### MgAl2O4 (R3m): share of Al replaced by Ga required for a target maximum zone-centre vibration frequency

The share of Al replaced by Ga is sought at which MgAl2O4 (R3m) has a maximum zone-centre vibration frequency of 727.1 cm⁻¹, within 3.0 cm⁻¹, using calculations with PBEsol in the unnamed code. Calculations are available only at 0, 25, 50, 75 and 100 %.

A first calculation at 25 % gives 741.8 cm⁻¹.
The value exceeds the target, and the way to go is not yet known. A run at 75 % gives 711.5 cm⁻¹.
A linear estimate from the last two runs puts the target near 49 %. The closest setting available is 50 %, which gives 726.8 cm⁻¹.
With this value inside the tolerance, no further runs are needed.